Searching among films with (11-20) faces for a chosen electron affinity

We want a crystal with an electron affinity of 2.4 eV, to within 0.1 eV, from a list of 12 films with (11-20) faces. The calculations, with rSCAN in VASP, go one candidate at a time. These calculations start from structures that had already been relaxed, using r2SCAN rather than the method applied here.

Previous calculations have established the band gap of every candidate. These values are collected in the following table.

```json
[
  {"candidate": "Zn2BeS3(11-20)", "crystal structure": "P3m1", "film": "7.3 Å", "band gap (eV)": 3.5},
  {"candidate": "GaInP2(11-20)", "crystal structure": "R3m", "film": "10.0 Å", "band gap (eV)": 1.3},
  {"candidate": "AlGaInAs3(11-20)", "crystal structure": "P3m1", "film": "8.2 Å", "band gap (eV)": 1.4},
  {"candidate": "AlBN2(11-20)", "crystal structure": "R3m", "film": "8.5 Å", "band gap (eV)": 3.0},
  {"candidate": "B2PN(11-20)", "crystal structure": "R3m", "film": "8.6 Å", "band gap (eV)": 0.6},
  {"candidate": "Al3AsPN(11-20)", "crystal structure": "P3m1", "film": "7.3 Å", "band gap (eV)": 1.7},
  {"candidate": "YTeCl(11-20)", "crystal structure": "P6_3mc", "film": "8.5 Å", "band gap (eV)": 2.1},
  {"candidate": "HgCdTe2(11-20)", "crystal structure": "P3m1", "film": "9.2 Å", "band gap (eV)": 1.4},
  {"candidate": "ZrSiC2(11-20)", "crystal structure": "R3m", "film": "9.9 Å", "band gap (eV)": 0.9},
  {"candidate": "CsLiS(11-20)", "crystal structure": "P6_3/mmc", "film": "8.5 Å", "band gap (eV)": 2.5},
  {"candidate": "Al4GaSb2As3(11-20)", "crystal structure": "R3m", "film": "8.3 Å", "band gap (eV)": 1.2},
  {"candidate": "NaYS2(11-20)", "crystal structure": "R-3m", "film": "3.9 Å", "band gap (eV)": 3.5}
]
```

In earlier results for films with (11-20) faces, the band gap and the electron affinity have mostly moved in opposite directions, so that a larger band gap meant a smaller electron affinity. The search follows this trend.

Starting with GaInP2(11-20), we find an electron affinity of 4.2 eV.

To bring the value down toward the target, we take AlBN2(11-20), with a larger band gap of 3.0 eV. Its result is 2.3 eV.

The target of 2.4 eV has now been reached closely enough, and this crystal ends the search after two runs.